To find which of 13 crystals of three elements has a mean nearest-neighbour distance of 2.589 Å within 0.030 Å, I calculated the candidates one by one using UPET at the PET-OMat-S level. The mean atomic mass of each candidate is already known and is listed below.

<table>
<tr><th>candidate</th><th>mean atomic mass (u)</th></tr>
<tr><td>ZrVW (Imma)</td><td>108.67</td></tr>
<tr><td>Ni2CuPt (P3m1)</td><td>94.00</td></tr>
<tr><td>SnTeO4 (Cmmm)</td><td>51.72</td></tr>
<tr><td>Al2Co5Cu (P3m1)</td><td>51.52</td></tr>
<tr><td>Mg2NF (I4_1/amd)</td><td>20.40</td></tr>
<tr><td>AuIrTe2 (R-3m)</td><td>161.10</td></tr>
<tr><td>HfTiN2 (Pmmn)</td><td>63.59</td></tr>
<tr><td>NaBiSe2 (Imma)</td><td>97.48</td></tr>
<tr><td>NdPt2Si2 (I4/mmm)</td><td>118.11</td></tr>
<tr><td>TaNbW2 (Pm)</td><td>160.38</td></tr>
<tr><td>Ga3Sb2P5 (I-4m2)</td><td>60.76</td></tr>
<tr><td>Al3Sb2N (P3m1)</td><td>56.41</td></tr>
<tr><td>CoNi2Cu2 (I4/mmm)</td><td>60.68</td></tr>
</table>

The choice was guided by earlier results for crystals of three elements, in which a higher mean atomic mass mostly came with a larger mean nearest-neighbour distance.

1. A first calculation for AuIrTe2 gave 2.623 Å.
2. The value was too high. TaNbW2 has a lower mean atomic mass (160.38 u) and gave 2.785 Å.
3. Contrary to the rule, TaNbW2 took the value further from the target, which shows that the mean atomic mass alone does not decide. As the result was above the target, the next candidate needed a lower mean atomic mass. NdPt2Si2, with 118.11 u, gave 2.597 Å.

That places the crystal within the tolerance, and the search among the candidates ended there.